Setting the band gap of MgO (rock salt) through the biaxial strain in the (001) plane

Which biaxial strain in the (001) plane gives MgO (rock salt) a band gap of 4.50 eV, within 0.01 eV? Runs with vdW-DF-cx in SIESTA settle the question. Calculations are available only at the following settings: -1.5, -1, -0.5 and 0 %.

The search begins at 0 %, with a result of 4.44 eV. Because the first setting lay at the limit of the range and the value came out too low, only one side is left to search. The run at -1 % gives 4.57 eV. A linear estimate from the last two runs points to about -0.46 %. The closest setting available is -0.5 %, which gives 4.50 eV. This is within the tolerance, which ends the search after three runs.

The runs described above are listed below in the order in which they were made.

```
strain (%),band gap (eV)
0,4.44
-1,4.57
-0.5,4.50
```